### Crystals that contain caesium: finding a match for a target minimum direct gap

We're looking among 14 crystals that contain caesium for one with a minimum direct gap of 1.466 eV, to within 0.100 eV. We work through them one by one, using PBE in GPAW 26.7.0. For guidance, this is the known mean atomic mass of each candidate:

```
candidate            mean atomic mass (u)
Cs2Pb2I3Br3 (Pmmm)                 130.06
Cs5ICl4 (P4/mmm)                    93.33
Cs2PtI3Cl3 (R3m)                   105.33
CsLaNF (R3m)                        76.21
CsNaCl2 (R-3m)                      56.70
Cs2InCuBr6 (I4/mmm)                 92.36
Cs3KAg2Sb2 (Pm)                    112.14
CsKTeCl6 (F-43m)                    56.92
CsFeTe2 (C2/c)                     110.99
CsGeI2Cl (Pmmm)                     98.96
Cs3KAg2As2 (Pm)                    100.43
CsAsH2O4 (P2_1)                     34.23
CsGeI2Br (Pmmm)                    107.85
Cs2GePbCl6 (P4/mmm)                 75.84
```

In crystals that contain caesium, the trend from earlier results is that the minimum direct gap is mostly smaller where the mean atomic mass is higher. We'll let that guide the choice.

First up is Cs2PtI3Cl3: 1.229 eV. This is too low. A crystal with a lower mean atomic mass is next. This is Cs3KAg2As2, with a mean atomic mass of 100.43 u. It gives 0.905 eV. So Cs3KAg2As2 took us further from the target, even though mean atomic mass said otherwise. Mean atomic mass is only a rough guide, and the search continues. Since the result is below the target, we pick Cs2InCuBr6 with its lower mean atomic mass of 92.36 u. That gives 0.978 eV. From a straight line through the last two results, the target sits at about 38.41 u in mean atomic mass. Nearest of the remaining candidates is CsAsH2O4 (34.23 u), which gives 3.921 eV. A straight line through the last two results puts the target at a mean atomic mass of about 82.72 u. The closest remaining candidate is CsLaNF, at 76.21 u, and it gives 1.526 eV. That matches the target of 1.466 eV within the tolerance, so this crystal is the one we wanted.